Setting the in-plane stress of Ga3InP4 (R3m): a search over biaxial strain in the (0001) plane

Calculations with PBEsol in SIESTA 5.4.2 determine the biaxial strain in the (0001) plane at which Ga3InP4 (R3m) has an in-plane stress of -2.80 GPa, to within 0.50 GPa. Runs are available only at -3, -1.5, +1.5 and +3 %.

At -3 % the result is -5.56 GPa. Current result: too low. Because more stretching needs more tensile stress, the search moves to +1.5 %. Result: 2.40 GPa. By a linear estimate the target lies at about -1.4 %. The next run is at the nearest available setting, -1.5 %: -2.63 GPa. The target was -2.80 GPa. This result is within tolerance, and the search stops here.